The task is to find, among 11 cadmium-doped crystals, one with a change in volume per atom of −1.556 %, within 0.200 %. Candidates are calculated one by one with LDA in the unnamed plane-wave code.

Earlier calculations give the distance to the site's neighbours of each candidate:

```
candidate	crystal structure	defect	mean distance to neighbours (Å)
Na2Au	I4/mcm	Cd-doped, cell of 24 atoms	3.36
Al2AsP	P3m1	Cd-doped, cell of 48 atoms	2.50
GaInAs2	P3m1	Cd-doped, cell of 32 atoms	2.54
Cu3Ag3Sn2	Pmm2	Cd-doped, −0.75% biaxial strain in the (100) plane, cell of 32 atoms	2.83
Y2Ga8Co	Cmmm	Cd-doped, cell of 33 atoms	2.95
InGaZnO4	R3m	Cd-doped, cell of 28 atoms	2.11
LaYAl2O6	R32	Cd-doped, cell of 40 atoms	2.12
In	fcc	Cd-doped, cell of 27 atoms	3.24
CaMn2AsP	P3m1	Cd-doped, cell of 30 atoms	2.80
LaPd2As2	I4/mmm	Cd-doped, cell of 25 atoms	2.66
GaInSbAs	R3m	Cd-doped, cell of 28 atoms	2.67
```

In cadmium-doped crystals, the change in volume per atom is mostly smaller where the distance to the site's neighbours is larger. Earlier results show this, and we use it to choose. The search begins with Cd-doped Cu3Ag3Sn2, whose change in volume per atom is 0.361 %. Too high. Next comes a crystal with a larger distance to the site's neighbours, Cd-doped In (3.24 Å). Result: −0.496 %. Since the result is too high, the next candidate has a larger distance to the site's neighbours. This is Cd-doped Na2Au, with 3.36 Å. Its result: −1.723 %. This is the crystal that was sought.